I searched for the pressure that gives AlB3N4 (Imm2) a lattice parameter b of 12.4965 Å, accepting a deviation of 0.0300 Å. All runs used PBE+D3(BJ) with VASP 6.6.1. It should be said that the calculations are restricted to 0, 0.5, 1, 1.5 and 2 GPa.

At 0 GPa, the calculation gives 12.6744 Å. Because pressure usually shortens the lattice parameters, and the current value is too high, the appropriate next step is 1 GPa. The run there gives 12.3440 Å. A straight line through the last two runs reaches the target at about 0.54 GPa. The nearest available setting is 0.5 GPa, which gave 12.4965 Å. This meets the target within the tolerance. The search is complete after three runs.